Sn2PClO4 (Ama2): setting the band gap by changing the biaxial strain in the (001) plane

The target is a band gap of 2.43 eV for Sn2PClO4 (Ama2), with a tolerance of 0.01 eV. The biaxial strain in the (001) plane is varied, and each setting is calculated with PBEsol in GPAW. Only the values -1.6, -0.8, 0, +0.8 and +1.6 % can be sampled in the calculations.

At 0 %, the first run gives 2.47 eV. This is too high. One run does not show which way to go, so a second run is made at +1.6 %. It gives 2.49 eV. The last step went the wrong way. The next run is at −0.8 %, on the other side, and gives 2.43 eV. This result lies close enough to the target of 2.43 eV. The search stops after three runs.

The table below lists all runs in the order in which they were made.

| strain (%) | band gap (eV) |
|---|---|
| 0 | 2.47 |
| 1.6 | 2.49 |
| −0.8 | 2.43 |